## A scan over the biaxial strain in the (111) plane to reach a wanted density for WS3 (ReO3 type)

The question here is at which biaxial strain in the (111) plane the density of WS3 (ReO3 type) reaches 4.616 g/cm³, within 0.008 g/cm³. We answer it with rev-vdW-DF2 calculations in CP2K. Runs can be done at -2.4, -1.2, 0, +1.2 and +2.4 %, but not at any setting in between or beyond.

We start at 0 % and get 4.577 g/cm³. Physics helps here: stretching a crystal usually lowers its density. As the current value is too low, we move to −1.2 %. The result is 4.621 g/cm³. This result is close enough, so no further runs are needed.